# Minimum direct gap across crystals that contain aluminium: looking for a match

Target: a minimum direct gap of 2.94 eV, within 0.10 eV, among 11 crystals that contain aluminium. Calculations are LDA in CP2K 2026.2, one candidate per run. The crystal structures had been relaxed with r2SCAN before these calculations.

For each candidate I already have the mean atomic mass:

```
candidate       structure  mean atomic mass (u)
GaAlN2                 Cm                  31.2
Al3In5N8             C2/m                  47.9
Al3GaInP5             R3m                  42.0
Al6As3P2N            P3m1                  38.6
AlHO2                Pa-3                  15.0
Al5InSb6             P3m1                  81.7
Al5As4P               R3m                  46.6
Mg3Al2N4             C2/c                  20.3
AlIn5N6              P31m                  57.1
Sc2Al3InCd3O12         Cm                  38.8
Al3Ga2Sb5             R3m                  82.9
```

Earlier results for crystals that contain aluminium show that those with a higher mean atomic mass mostly have a smaller minimum direct gap. I use this to choose the next candidate.

First run: Al6As3P2N, with a minimum direct gap of 0.19 eV.

The result is below the target, so I picked Mg3Al2N4, with a lower mean atomic mass of 20.3 u. Result: 2.89 eV.

Close enough to 2.94 eV. This is the one.